**Crystals that contain zirconium: screening by longitudinal speed of sound**

Goal: find, among 13 crystals that contain zirconium, a crystal whose longitudinal speed of sound is 4.11 km/s within 0.10 km/s. Calculations use PET-OMat-S in UPET 0.3.1, one candidate at a time. Already available for every candidate is the mean atomic mass, listed here.

| candidate | structure | mean atomic mass (u) |
|---|---|---|
| ZrPt7Si5Ge3 | Pm | 113.4 |
| ZrHfN2 | C2/m | 74.4 |
| Zr3N2 | R3m | 60.3 |
| Zr4Si3Ge | P2/m | 65.2 |
| ScZrN2 | Pmmn | 41.0 |
| ZrHf2TaN4 | Cmmm | 85.6 |
| ZrN | rock salt | 52.6 |
| ZrHfNbNiSi4 | P1 | 66.7 |
| ZrCrCN | R3m | 42.3 |
| ZrWSi | P3m1 | 101.0 |
| ZrTiSi3Ge | C2 | 49.3 |
| ZrHfTi2Si8 | Amm2 | 49.2 |
| ZrHfTi2Si6Ge2 | C2 | 56.6 |

Previous data on crystals that contain zirconium link a higher mean atomic mass to a lower longitudinal speed of sound in most cases, and that steers which candidate comes next.

ZrWSi is calculated first and gives 4.70 km/s. Above target, so the next pick is ZrPt7Si5Ge3, whose mean atomic mass, 113.4 u, is higher. Result: 4.13 km/s. That matches the target within tolerance, and the search ends with this crystal.